In this example we had 12 crystals that contain arsenic and wanted to find one with a minimum direct gap of 0.633 eV, within 0.080 eV. We calculated the minimum direct gap with revTPSS in VASP, one candidate at a time. For each candidate, the volume per atom was available from earlier calculations, and we gathered these values into the table below.

<table>
<tr><th>candidate</th><th>volume per atom (Å³)</th></tr>
<tr><td>AlInAs2 (Pmn2_1)</td><td>25.5</td></tr>
<tr><td>GaAlAs2 (R3m)</td><td>22.9</td></tr>
<tr><td>Li2TaAsO6 (R-3)</td><td>9.7</td></tr>
<tr><td>Al2AsP (P3m1)</td><td>21.7</td></tr>
<tr><td>Ga2AsP (P3m1)</td><td>21.5</td></tr>
<tr><td>BAs (wurtzite)</td><td>13.7</td></tr>
<tr><td>AlGaIn4As5P (Cm)</td><td>26.1</td></tr>
<tr><td>Ga3InAs4 (P-43m)</td><td>24.2</td></tr>
<tr><td>Al3Sb2As (P3m1)</td><td>27.3</td></tr>
<tr><td>B4AsP3 (Amm2)</td><td>12.1</td></tr>
<tr><td>GaAs (wurtzite)</td><td>22.8</td></tr>
<tr><td>In2AsP (P3m1)</td><td>27.2</td></tr>
</table>

Our choice was guided by earlier results for crystals that contain arsenic. In those, a larger volume per atom had mostly come with a smaller minimum direct gap. We started with Ga2AsP. Its minimum direct gap was 0.963 eV. The last value was too high, so we looked for a larger volume per atom. With 24.2 Å³, Ga3InAs4 fit, and it gave 0.248 eV. We drew a straight line through the last two results. It reached the target at a volume per atom of about 22.7 Å³, so we took GaAs, the closest remaining candidate at 22.8 Å³. It gave 0.664 eV. That was close enough, and we had found the crystal we were after.